### Search among crystals that contain zirconium for a target maximum zone-centre phonon frequency without LO shift

From 11 crystals that contain zirconium, a crystal with a maximum zone-centre phonon frequency without LO shift of 230 cm⁻¹, within 20 cm⁻¹, is to be found. Candidates are calculated singly with MACE-MPA-0 in MACE 0.3.16. Values of volume per atom already calculated for the candidates are collected in the following table.

```
candidate            volume per atom (Å³)
ZrSi7C8 (P3m1)                      11.21
ZrTiMoN3 (Imm2)                     10.72
ZrTiSi2 (Pmn2_1)                    16.21
BaZrIr6Si4 (P6/mmm)                 16.75
ZrNiO3 (R-3)                        11.82
ZrHgN2 (R-3m)                       13.69
MgZr2As3Cl (P4/mmm)                 22.33
Ba2ZrHfAs4 (P4mm)                   31.40
Zr5Hf3N8 (P3m1)                     12.04
Zr4HfN5 (C2/m)                      12.13
SrZr2PbO6 (Cm)                      15.13
```

In choosing among the candidates, use is made of the observation that, for crystals that contain zirconium, a larger volume per atom mostly goes with a lower maximum zone-centre phonon frequency without LO shift.

1. The search starts with ZrTiMoN3, for which 452 cm⁻¹ is obtained.
2. This is too high, so a crystal with a larger volume per atom is taken next: BaZrIr6Si4, with 16.75 Å³. It gives 455 cm⁻¹.
3. Contrary to the rule of thumb, BaZrIr6Si4 lies further from the target, which shows that the volume per atom alone does not decide. The search goes on. Since the value is too high, MgZr2As3Cl is calculated next for its larger volume per atom of 22.33 Å³. The result is 226 cm⁻¹.

The crystal sought is thus identified after three runs.